The strain along [1-100] under uniaxial stress at which the maximum zone-centre phonon frequency without LO shift of LiAlO2 (R-3m) reaches 839.50 cm⁻¹, within 0.50 cm⁻¹, was determined from rigid-ion Morse calculations performed with LAMMPS. The available settings are restricted to 0, +0.8, +1.6 and +2.4 %.

The search was started at 0 %, where 848.55 cm⁻¹ was found. The first run sat at the edge of the available settings and exceeded the target. The search therefore moved inward to +0.8 %, where the result was 845.49 cm⁻¹. From a straight line through the two most recent points, the target is expected at about +2.37 %. The run at +2.4 %, the nearest available setting, yielded 839.29 cm⁻¹. The deviation from the target of 839.50 cm⁻¹ is smaller than the tolerance, and the search was stopped at this point.